# Tuning the lattice parameter b of Ni2SBr2O (Pmm2) by pressure

We looked for the pressure at which the lattice parameter b of Ni2SBr2O (Pmm2) comes to 4.221 Å, allowing a tolerance of 0.002 Å. Each run used rev-vdW-DF2 in VASP 6.6.1. Bear in mind that we can only look at 0, 1.5, 3 and 4.5 GPa, since those are the settings for which runs can be done here.

At 0 GPa, the starting point, the result is 4.270 Å.

The value so far is too high. Since pressure usually shortens the lattice parameters, the next setting to try is 1.5 GPa, which gives 4.248 Å.

A straight-line estimate through the last two runs lands at about 3.3 GPa. Since 3 GPa is the nearest available setting, that was run next, giving 4.233 Å.

A straight line through the last two runs reaches the target at about 4.2 GPa. The nearest available setting is 4.5 GPa, which gives 4.221 Å.

That meets the target within the tolerance, which ends the search after four runs.